We look for the biaxial strain in the (001) plane that brings the Poisson's ratio of Rb2Se (antifluorite) to 0.281, within 0.002, calculating each setting with PBEsol in Quantum ESPRESSO 7.5. Only the settings -1.2, 0, +1.2 and +2.4 % are available, so the search is limited to these values.

The search opens with a run at 0 %, which gives 0.302. That is too high. One run does not show which way to go, so a second run follows at +2.4 %. It gives 0.280. The value lies within the tolerance of the target, so no further runs are needed. If exactly 0.281 were needed, interpolation between the runs points to about +2.29 %.